Target: a volume per atom of 22.06 Å³ for TiMoTeSe3 (P2_1/m), within 0.01 Å³. I vary the strain along [100] under uniaxial stress and calculate with rev-vdW-DF2, using VASP. Only -1, -0.5, 0, +0.5 and +1 % can be computed, so I stay with those.

First run, at 0 %: 22.09 Å³. So far the result is too high. I know that stretching a crystal usually gives it more volume. That points to −1 %, and there I got 22.02 Å³.

A straight line through the last two runs reaches the target at about −0.43 %. The nearest setting available is −0.5 %, which gives 22.06 Å³. That is within the tolerance, so I stop here.